**Selecting from films with (110) faces that contain phosphorus by ionisation energy**

This section searches 14 films with (110) faces that contain phosphorus for one with an ionisation energy of 5.67 eV, within 0.06 eV, calculating one candidate at a time with PBE in VASP 6.6.1.

For each candidate, earlier calculations provide the mean nearest-neighbour distance:

```
candidate,crystal structure,film,mean nearest-neighbour distance (Å)
In3SbP2(110),–,"13 Å, Sb at the surface",2.5915
ScPO4(110),I4_1/amd,9.4 Å,1.6540
AlP(110),zinc blende,13.5 Å,2.3605
Ga2InP3(110),Cmc2_1,7.8 Å,2.3665
SrCa2BiP(110),P4/mmm,9.2 Å,2.9276
GaP(110),zinc blende,7.8 Å,2.3566
In3As2P(110),–,"13 Å, P at the surface",2.6225
MgSnP2(110),I-42d,4.2 Å,2.4460
In2SbP(110),–,"9 Å, P at the surface",2.6744
AgPS3(110),C2/m,11.3 Å,2.1379
Ga3Sb2P(110),–,"13 Å, P at the surface",2.5544
In2AsP(110),I-42d,4.3 Å,2.5492
Li5Zn7Ag2P7(110),–,"14 Å, Ag at the surface",2.4689
Al2Ga2PN3(110),Fmm2,4.8 Å,1.8772
```

Among films with (110) faces that contain phosphorus, a larger mean nearest-neighbour distance has mostly gone with a lower ionisation energy in earlier results, and the search uses this as a guide.

1. The search begins with In2AsP(110), which gives 5.25 eV.
2. Too low. Moving to a smaller mean nearest-neighbour distance, the next choice is MgSnP2(110) (2.4460 Å), which yields 5.68 eV.

That is close enough to 5.67 eV, so the search stops after two runs.